**Biaxial strain in the (0001) plane as a control on the volume per atom of BaCo2AsPO8 (R3)**

Using PET-OMat-S in UPET 0.3.1, we look for the biaxial strain in the (0001) plane that brings the volume per atom of BaCo2AsPO8 (R3) to 13.090 Å³, allowing a tolerance of 0.020 Å³. No settings other than -3, -2, -1 and 0 % were considered in the runs.

Starting at 0 %, the result is 13.226 Å³.

The current value is too high, and the physics offers a clear guide here: stretching a crystal usually gives it more volume. Following this, the search turns to -2 %, where the value is 12.951 Å³.

From a linear estimate based on the last two runs, the target should lie near -1.0 %. A run at the nearest available setting, -1 %, gives 13.089 Å³.

With the result now inside the tolerance, the search ends. It required three runs in all.